A crystal with a Debye temperature of 436.4 K within 7.0 K is sought among 14 crystals that contain iron. The calculations, performed one candidate at a time, employ MACE-MPA-0 in MACE 0.3.16.

Earlier calculations provide the mean nearest-neighbour distance for every candidate, as summarised in the following table.

```
candidate           mean nearest-neighbour distance (Å)
MnFeCoPt (P4mm)                                  2.5341
V3FeSi4 (R3)                                     2.3855
Fe2Co2Pt (R3m)                                   2.5406
FeAu3 (C2/m)                                     2.7802
Fe2CoNi (P3m1)                                   2.5266
FeNi3S8 (R-3)                                    2.1785
Mn2Fe3Co3 (Pmma)                                 2.4415
Fe5NiPt2 (Cmmm)                                  2.6155
FeCo2Pt (Pmm2)                                   2.5429
FeCo2Pd (P2_1/m)                                 2.5050
AlFeNiRu (F-43m)                                 2.5539
AlIn2Fe3Co6 (Immm)                               2.4827
MnFe2Ni5 (C222)                                  2.4929
Ti2MnFe (P4/mmm)                                 2.5646
```

For crystals that contain iron, prior data suggest that the mean nearest-neighbour distance and the Debye temperature move in opposite directions: a larger mean nearest-neighbour distance mostly coincides with a lower Debye temperature. This relation is used to guide the search.

1. The first candidate is FeCo2Pd, with a calculated Debye temperature of 319.1 K.
2. This result is too low, so a crystal with a smaller mean nearest-neighbour distance is chosen next: V3FeSi4, with a mean nearest-neighbour distance of 2.3855 Å. It gives 455.9 K.
3. A linear estimate from the two most recent results suggests a mean nearest-neighbour distance of approximately 2.4025 Å. The nearest remaining candidate is Mn2Fe3Co3, with 2.4415 Å, which yields 438.6 K.

With this result, the desired crystal has been found after three runs in total.